To find the pressure that brings the lattice parameter b of Hf2TiVO8 (Pmm2) to 3.8740 Å within 0.0010 Å, a series of PBEsol calculations was run in SIESTA. Calculations are, however, available only at 0, 1.5, 3 and 4.5 GPa, so the answer must be drawn from these settings alone.

We begin at 4.5 GPa, which gives 3.8617 Å.
Because pressure usually shortens the lattice parameters, a value that is too low indicates which side of the range to explore. The next run, at 1.5 GPa, yields 3.8744 Å.
As this is within the tolerance of the target, the search is complete, having required two runs in all.